### A search of crystals of three elements for a specified volume per atom

The aim is to find which of 10 crystals of three elements has a volume per atom of 7.54 Å³ within 0.30 Å³. Calculations with MS2 in VASP 6.6.1 treat the candidates one after the other.

The following table gives the known mean atomic mass of each candidate.

```json
[
  {"candidate": "CsGeCl3 (cubic perovskite)", "mean atomic mass (u)": 62},
  {"candidate": "TiNbH4 (P4/mmm)", "mean atomic mass (u)": 24},
  {"candidate": "NbWO4 (I-4m2)", "mean atomic mass (u)": 57},
  {"candidate": "LaAlO3 (cubic perovskite)", "mean atomic mass (u)": 43},
  {"candidate": "BaNbO3 (cubic perovskite)", "mean atomic mass (u)": 56},
  {"candidate": "TiNb3H8 (Pm-3m)", "mean atomic mass (u)": 28},
  {"candidate": "CaMg2N2 (P-3m1)", "mean atomic mass (u)": 23},
  {"candidate": "Hf3Si3N8 (R3)", "mean atomic mass (u)": 52},
  {"candidate": "YAlO3 (cubic perovskite)", "mean atomic mass (u)": 33},
  {"candidate": "Hf2TaC3 (P-3m1)", "mean atomic mass (u)": 96}
]
```

We select candidates using earlier results for crystals of three elements, in which a higher mean atomic mass mostly accompanies a larger volume per atom.

NbWO4 comes first, with a calculated volume per atom of 11.32 Å³. Since the result is too high, the next candidate has a lower mean atomic mass. LaAlO3 (43 u) gives 10.75 Å³. This is too high, so we turn to a crystal with a lower mean atomic mass: YAlO3, with a mean atomic mass of 33 u, gives 9.95 Å³. The result lies above the target, which points to TiNbH4 with its lower mean atomic mass of 24 u. It yields 7.44 Å³. This crystal is therefore the one we look for, and the search ends.